The uniaxial stress of Ta2Co9Mo (R-3m) should come to 3.647 GPa (tolerance 0.700 GPa). The strain along [0001] under uniaxial stress is varied, and each setting is calculated with PBEsol in VASP 6.6.1. We can set up runs at -1.6, -0.8, +0.8 and +1.6 % and at no other setting.

Run 1, at -1.6 %, yields -7.395 GPa. More stretching needs more tensile stress. With the value too low, that points to -0.8 % as the next setting. Result: -3.658 GPa.

A straight line through the last two runs reaches the target at about +0.76 %. The nearest available setting is +0.8 %, which gives 3.572 GPa. That is within the tolerance of the target, so the search stops here.